The question here is which of 10 crystals that contain titanium has an effective electron mass of 0.4 mₑ, within 0.1 mₑ. The effective electron mass is calculated with PBE in CP2K 2026.2, for one candidate at a time.

As a starting point, the following table lists the band gap for each candidate, as known from earlier calculations.

```
candidate,structure,band gap (eV)
TiSi2GeN4O2,P1,2.5
TiCdSbN,P3m1,0.4
Ti2ZnCdO6,R3,3.1
TiNiSi,half-Heusler,0.8
Ti2Sn3O10,P4_2/mnm,1.6
TiSi2SnO8,I-4m2,2.5
BaCaTi2O6,Imm2,2.4
HfTiW2N4O4,Cm,1.1
BaCaTi2O6,R3m,2.5
HfTi2Pb3O9,P4mm,1.7
```

Previous calculations on crystals that contain titanium indicate that the effective electron mass is mostly larger where the band gap is larger. This relation, limited to crystals that contain titanium, is used to choose the next candidate.

We begin with BaCaTi2O6 (R3m), for which the calculation gives 1.4 mₑ. Being too high, this points towards a smaller band gap. The candidate HfTiW2N4O4, with a band gap of 1.1 eV, gives 0.6 mₑ. Joining the last two results by a straight line suggests a band gap of about 0.8 eV for the target. Among the crystals not yet calculated, TiNiSi, with 0.8 eV, lies nearest, and its result is 0.9 mₑ. That TiNiSi moves the result away from the target runs against the rule of thumb and indicates that more than the band gap is involved. The search continues from here. Since the result exceeds the target, we turn to a smaller band gap and take TiCdSbN, with 0.4 eV, which gives 0.5 mₑ. With this value inside the tolerance, the crystal in question has been found.